Searching crystals that contain antimony for a target band gap

The aim is to find a crystal among 13 crystals that contain antimony whose band gap is 4.7 eV, accurate to 0.1 eV. Candidates are run one at a time with HSE06@PBE in GPAW. Structures were not relaxed in these runs but taken from a prior relaxation with r2SCAN. For every candidate, the mean atomic mass is known in advance and is listed below.

```
candidate           mean atomic mass (u)
NaSbO3 (R-3)                          39
Al2In3Sb5 (C2)                       101
Al2GaSb3 (Imm2)                       81
Al2In2SbAs3 (Pm)                      79
K2NbSbO6 (Pmm2)                       39
Al4GaSb4As (Cm)                       74
Al6Sb3AsP2 (Cm)                       55
ZnSb (Pbca)                           94
InAlSb2 (R3m)                         96
Al3In3Sb5As (Pmm2)                    92
Tl3SbBr6 (Fm-3m)                     121
SrCaGaSbO6 (I-4)                      42
K3SbBr6 (Fm-3m)                       72
```

Earlier results for crystals that contain antimony show that those with a higher mean atomic mass mostly have a smaller band gap, which guides the choice.

The first candidate is InAlSb2, and its band gap comes out as 1.0 eV. This is below the target, so we move to a crystal with a lower mean atomic mass, namely NaSbO3 (39 u), which gives 4.7 eV. This crystal is the one sought, which ends the search after two runs.